## Which biaxial strain in the (0001) plane gives the wanted minimum direct gap for LaYAl2O6 (R32)

At which biaxial strain in the (0001) plane does the minimum direct gap of LaYAl2O6 (R32) equal 6.62 eV, within 0.01 eV? Calculations with HSE06@PBE in GPAW settle it. The structures used here come from an earlier relaxation with PBE. Settings are fixed in advance. They are -1.5, -1, -0.5 and 0 %, and runs are possible at these only.

The first run is at 0 %. It gives 6.72 eV. No setting lies past the one used first. That first value was too high. The search can therefore move in one direction only. It moves to -1 %, which gives 6.70 eV. The target is still ahead in the same direction. The next setting is -1.5 %. It yields 6.62 eV. This is within the tolerance. The search ends.